Target: a density of 8.85 g/cm³ for Co3NiCu2 (Cm), with a tolerance of 0.01 g/cm³. We vary the strain along [010] under uniaxial stress and calculate each case with PBE in VASP 6.6.1. The available runs are at -2, -1, 0, +1 and +2 % only.

The first run, at 0 %, gives 8.92 g/cm³. The value so far is too high. Since stretching a crystal usually lowers its density, the next setting to try is +1 %, and it gives 8.88 g/cm³. Fit a straight line to the last two results and the target lands at roughly +1.8 %. At +2 %, the nearest setting, we get 8.85 g/cm³. That lands within the tolerance around the target 8.85 g/cm³, and we stop.

For reference, the table collects all runs from above in the order they were carried out.

| strain (%) | density (g/cm³) |
|---|---|
| 0 | 8.92 |
| 1 | 8.88 |
| 2 | 8.85 |